Finding a crystal with a chosen band gap among crystals that contain aluminium

We have 13 crystals that contain aluminium and want one with a band gap of 1.415 eV, give or take 0.100 eV. The band gap is calculated with PBEsol, using VASP, for one crystal at a time. Keep in mind that the structures were not relaxed with the same method: the relaxation was done with PBE. For every candidate we already know the mean atomic mass, as the following table shows.

| candidate | structure | mean atomic mass (u) |
|---|---|---|
| Al7Co4Ag3 | P3m1 | 53.44 |
| Al3GaP4 | P-43m | 34.32 |
| Al4NiAgPt2 | Amm2 | 83.08 |
| ScAlP2 | R3m | 33.47 |
| AlBO3 | R-3c | 17.16 |
| AlCu3 | Pmmn | 54.41 |
| GaAlAs2 | Pmc2_1 | 61.64 |
| Y2Sc3AlIn2N8 | Pmm2 | 42.58 |
| LaAlO3 | I4/mcm | 42.78 |
| AlRh | CsCl type | 64.95 |
| Al2Ga3P5 | I-4m2 | 41.80 |
| LaLuAl2O6 | P4/mmm | 46.38 |
| AlGa3O6 | R3 | 33.21 |

Earlier results for crystals that contain aluminium suggest a trend: a higher mean atomic mass usually comes with a smaller band gap. The choice of candidates follows this trend.

We start with GaAlAs2. Its band gap is 0.756 eV.

That is too low, so we turn to a crystal with a lower mean atomic mass: AlCu3, with 54.41 u. It gives 0.000 eV.

Here the rule of thumb fails: AlCu3 takes us further from the target. The mean atomic mass alone does not decide the result, but we continue. We fell short, so next comes Al2Ga3P5, whose mean atomic mass of 41.80 u is lower. Its result is 1.445 eV.

That is within the tolerance, so this crystal is the one we wanted.